Which of 9 crystals of space group P2_1/c has a minimum direct gap of 2.120 eV, within 0.200 eV? We calculate the minimum direct gap with HSEsol in VASP, one candidate at a time. The structures used here come from an earlier relaxation with PBEsol. For every candidate, the mean atomic mass is known in advance. Here are the values:

```
candidate	mean atomic mass (u)
Pb2O3	92.5
OsSbSe	130.3
Sc2ZnSiO6	27.9
IrAs2	114.0
TiGeO4	30.7
HfO2	70.2
ZrO2	41.1
TiO2	26.6
FeSbS	69.9
```

We pick candidates with one trend in mind. In earlier results for crystals of space group P2_1/c, a higher mean atomic mass mostly came with a smaller minimum direct gap.

For HfO2, our first candidate, the calculation gives 5.629 eV.

The result is above the target. We therefore pick a crystal with a higher mean atomic mass, OsSbSe (130.3 u), and get 2.000 eV.

That meets the target of 2.120 eV within the tolerance, so this is the crystal we wanted.